For Al2Ga2Sb3P (P3m1), the volume per atom should reach 27.82 Å³, give or take 0.10 Å³. The setting varied is the biaxial strain in the (0001) plane, and each run uses PBEsol in VASP 6.6.1. Runs are available only at the following settings: -3, -1.5, 0, +1.5 and +3 %.

The first run, at 0 %, gives 26.57 Å³. So far the result is too low. It is known that stretching a crystal usually gives it more volume, which points the search toward +1.5 %. That run gives 27.18 Å³. A linear estimate based on the last two runs suggests +3.1 %. Since +3 % is the nearest setting available, that is where the next run goes. It gives 27.81 Å³. That is within the tolerance of the target, so the search ends after three runs in total.

All runs from this section are collected below, in the order in which they were made.

```
strain (%)	volume per atom (Å³)
0	26.57
1.5	27.18
3	27.81
```